Using VASP with PBEsol, I looked for the share of Si replaced by As at which the lattice parameter c of NiPt3Si4 (Pm) came to 5.8852 Å, allowing a deviation of 0.0020 Å. The set of settings open to calculation was 0, 6.25, 12.5 and 25 %, and nothing else.

My first run was at 0 %. It gave 5.8736 Å. The result from the first run, made at an end setting, was too low. Because no setting existed past that end, the search could only continue in one direction, and 12.5 % gave 5.8954 Å. A straight line through the last two runs reached the target at about 6.7 %. The nearest available setting was 6.25 %, which gave 5.8847 Å. Since that was close enough to 5.8852 Å, no further runs were needed.

Below is the full list of runs, in the same order as they were made.

\begin{tabular}{lr}
\hline
share replaced (\%) & c (Å) \\
\hline
0 & 5.8736 \\
12.5 & 5.8954 \\
6.25 & 5.8847 \\
\hline
\end{tabular}